### Pressure and the band gap of LuYGaN3 (Imm2)

In this example, runs with PBE in SIESTA 5.4.2 are made at different settings of pressure until the band gap of LuYGaN3 (Imm2) lies within 0.01 eV of 0.86 eV. The admissible settings are 0, 3, 6, 9 and 12 GPa, and no values between them are computed.

We begin at 0 GPa, which yields 0.97 eV.

An extreme setting was used first, and the value it produced is above the target. Because no setting lies further out, the search proceeds inward to 6 GPa, which gives 0.90 eV.

A straight line through the last two runs reaches the target at about 9.4 GPa. The nearest available setting is 9 GPa, which gives 0.86 eV.

The target is reached within the tolerance after three runs, and the search ends here.